The mean nearest-neighbour distance of CoNi2Cu (P2/m) should come to 2.4776 Å, within 0.0040 Å. I search over the biaxial strain in the (010) plane, with MACE-MPA-0 in MACE. Only -3.6, -2.4, -1.2 and 0 % can be computed, so I stay with those.

I begin with 0 % and get 2.4867 Å. Current result: too high. Because stretching a crystal usually moves its atoms apart, the next setting is -1.2 %. It gives 2.4752 Å. Done. -1.2 % gives 2.4752 Å, close enough to 2.4776 Å.